Calculations with CP2K 2026.2 at the PBE level are used to find the strain along [1-100] under uniaxial stress at which MgAl (R-3m) has a Fermi velocity of 12.35 ×10⁵ m/s ± 0.01 ×10⁵ m/s. The permitted settings are -3, -2, -1 and 0 %. No other values can be requested.

Starting value: 12.54 ×10⁵ m/s at 0 %.

The search started at an end of the setting range. That run gave a value above the target, so the remaining candidates all lie on one side of it. -2 % is next and gives 12.35 ×10⁵ m/s.

The result matches 12.35 ×10⁵ m/s within the tolerance. The search ends after two runs.